For Cu3Pt (Cu3Au type), we look for the biaxial strain in the (111) plane that gives a Drude plasma energy of 6.58 eV, accepting a deviation of 0.01 eV. The runs are done with the unnamed code at the PBEsol level. In this protocol, the allowed settings are fixed to -0.75, 0, +0.75 and +1.5 %. Intermediate settings cannot be run.

Run 1 is made at 0 %. Result: 6.62 eV.

This is too high, and one point alone does not tell us which way to move. The second run, at +1.5 %, gives 6.56 eV.

The last two runs, joined by a straight line, point to roughly +1.00 %. At +0.75 %, the nearest setting available, the result is 6.59 eV.

The target is reached within the tolerance after three runs, and the search is complete.

The table below lists every run described above, in the order in which it was made.

```
strain (%)  Drude plasma energy (eV)
0                               6.62
1.5                             6.56
0.75                            6.59
```